**Formation energy as the selection criterion among crystals that contain molybdenum**

Among 14 crystals that contain molybdenum, one with a formation energy of −0.405 eV/atom, within 0.100 eV/atom, was sought. Candidates were calculated one after another with PBE in Quantum ESPRESSO 7.5.

Each candidate's volume per atom, as obtained in earlier calculations, is given in the following table.

```
candidate  structure  volume per atom (Å³)
Al5Mo3        P4/mmm                  15.3
Ti3MoSi4          Pm                  14.7
TaMoN2          Imm2                  10.5
Sr3HfMoO7       I4mm                  14.3
HfTi2MoO8       P422                  10.3
TiMoC2          P3m1                  10.6
WMo4            C2/m                  15.8
MoB2        P6_3/mmc                   9.2
CoRu5Mo2        Amm2                  13.8
WMo2           P-3m1                  15.9
W3Mo2           Fmmm                  16.0
Na2MoO4       spinel                  14.0
Nb2MoN3        P-62m                  10.5
TiMo5N6        P-3m1                  10.0
```

The choice of candidates followed a trend seen in earlier results for crystals that contain molybdenum: where the volume per atom was larger, the formation energy was mostly higher as well. First, TiMoC2 was calculated. Its formation energy came out as −0.211 eV/atom. The result lay above the target. The next candidate, TiMo5N6, had a smaller volume per atom (10.0 Å³) and gave −0.390 eV/atom. With this result inside the tolerance, the crystal was identified and no further candidates were examined. The search used two runs.